This section looks for a transverse speed of sound of 3.965 km/s, within 0.070 km/s, among 12 crystals of space group C2/m. We compute the transverse speed of sound of each candidate separately, with rigid-ion Morse in LAMMPS 22 Jul 2025.

The table below gives the mean nearest-neighbour distance of every candidate. These values come from earlier calculations.

```
candidate   mean nearest-neighbour distance (Å)
Ba4TiSnO8                                 2.207
BaZr2O5                                   2.146
Mg2Si2GeO8                                1.708
Si6GeSnO16                                1.802
Al4SnO8                                   1.791
Mg6ZnO7                                   2.108
Al4GeO8                                   1.759
GeSn3O8                                   1.957
Mg5Zn2O7                                  2.097
Al4SiO8                                   1.726
Mg4ZrGeO8                                 1.958
Mg2SiGeO6                                 1.895
```

In earlier results for crystals of space group C2/m, the mean nearest-neighbour distance and the transverse speed of sound mostly move in opposite directions. A larger mean nearest-neighbour distance thus points to a lower transverse speed of sound. This guides the choice. We start with Al4SiO8. The calculated transverse speed of sound is 5.237 km/s. This lies above the target. We therefore try Mg4ZrGeO8, whose mean nearest-neighbour distance is larger, at 1.958 Å. Its result is 3.979 km/s. This crystal meets the target of 3.965 km/s. No more candidates need testing.